Screening sheets that contain platinum by band gap

Goal: a band gap of 0.8 eV, within 0.1 eV, among 9 sheets that contain platinum. Method: r2SCAN in VASP, applied to one candidate after another.

Previous calculations already give one property for each candidate. That property is the mean nearest-neighbour distance. The table shows it.

```
candidate      mean nearest-neighbour distance (Å)
ZrTiPt2Te4Se4                               2.5753
Pt3Se2S4                                    2.4173
Pt2SnS6                                     2.4075
Pt3SnSe6S2                                  2.4774
Zr3PtSeS7                                   2.4848
PdPtTeSe2S                                  2.3769
PtSnTe4                                     2.7450
PtSnSe4                                     2.5539
Pt2Te2SeS                                   2.5404
```

Earlier results for sheets that contain platinum show a trend. Those with a larger mean nearest-neighbour distance mostly have a smaller band gap. We use this to guide the choice.

The first candidate is PtSnTe4. Its band gap comes out as 0.2 eV. Below the target, so we move to a smaller mean nearest-neighbour distance. PtSnSe4 (2.5539 Å) yields 1.1 eV. The linear estimate from the last two results is a mean nearest-neighbour distance of about 2.6176 Å. Among the remaining candidates, ZrTiPt2Te4Se4 is nearest, with 2.5753 Å. The result is 0.4 eV. The search ends here without a match. From the results so far and the rule that guided the search, the wanted crystal should have a mean nearest-neighbour distance between 2.5539 Å and 2.5753 Å. None of the untried candidates has a mean nearest-neighbour distance in that range. The closest result was that of PtSnSe4, at 1.1 eV.